We want the pressure at which LuYAl2O6 (P4/mmm) has a mean nearest-neighbour distance of 1.9464 Å, give or take 0.0020 Å. To find it we run MACE-MPA-0 calculations with MACE. What we have to work with is a fixed set of settings, namely 0, 4, 8 and 16 GPa.

First we try 0 GPa. That gives 1.9902 Å.

What we have so far is too high. Physics helps here: pressure usually brings the atoms closer together. Following that, the next setting is 8 GPa, and it gives 1.9660 Å.

A straight line through the last two runs reaches the target at about 14.5 GPa. The nearest setting we can use is 16 GPa, and it gives 1.9462 Å.

That result is within the tolerance, and the search ends.